### Finding a crystal with a given surface energy among films that contain magnesium

We now ask which of 11 films that contain magnesium has a surface energy of 0.64 J/m², within 0.04 J/m², calculating the surface energy for one candidate at a time with PET-OMat-S+D3(BJ) in UPET.

Earlier calculations provide the mean nearest-neighbour distance for each of the candidates, and we collect these values in the table that follows.

```
candidate          crystal structure    film  mean nearest-neighbour distance (Å)
Mg2CdO3(110)                  I4/mmm   8.9 Å                               2.1275
MgCd4TeS4(100)                 I-4m2   4.3 Å                               2.4795
MgZn2S3(11-20)                   R3m   7.7 Å                               2.3065
MgSnAs2(110)                   I-42d   4.3 Å                               2.5583
Mg4TeSe3(010)                     Cm   4.3 Å                               2.5460
MgO(001)                   rock salt  10.5 Å                               2.1040
Mg3Se2S(10-10)                 P-3m1   6.6 Å                               2.4447
MgZnCd3Te5(11-20)                R3m   4.5 Å                               2.7129
MgZnSe2(11-20)                  P3m1   4.1 Å                               2.4309
MgCdSe2(11-20)                  P3m1   4.3 Å                               2.5439
MgCdTe2(11-20)                  P3m1   6.8 Å                               2.7644
```

Within films that contain magnesium, earlier results show that a lower surface energy is mostly found together with a larger mean nearest-neighbour distance, and we let this guide the choice.

1. Our first choice is MgCd4TeS4(100), for which we obtain 0.46 J/m².
2. Since the value is too low, the search turns to a smaller mean nearest-neighbour distance, choosing MgZnSe2(11-20) (2.4309 Å). It gives 0.49 J/m².
3. A linear estimate from the last two results places the target near a mean nearest-neighbour distance of 2.1879 Å. Among those left, Mg2CdO3(110) comes closest with 2.1275 Å, and the calculation gives 0.84 J/m².
4. By a linear estimate from the last two results, the target should lie at a mean nearest-neighbour distance of about 2.3009 Å. The candidate left that comes nearest is MgZn2S3(11-20), with 2.3065 Å, and its result is 0.65 J/m².

Since this is within the tolerance of the target, this crystal is the one we were looking for.